To settle which strain along [001] under uniaxial stress yields a transverse strain of −0.4 % for ZnO (zinc blende), within 0.1 %, a series of PET-MAD-S 1.6+D3(BJ) calculations was run in UPET. Because runs can only be performed at -2, -1, +1 and +2 %, the question comes down to choosing among these settings.

At +2 %, the opening run comes out at −0.9 %.

It is known that a crystal that is stretched in one direction usually shrinks across it. Since the value found so far is too low, the search shifts accordingly to +1 %, where the result is −0.4 %.

The result sits close enough to the target to count as a hit, and the search finishes after two runs.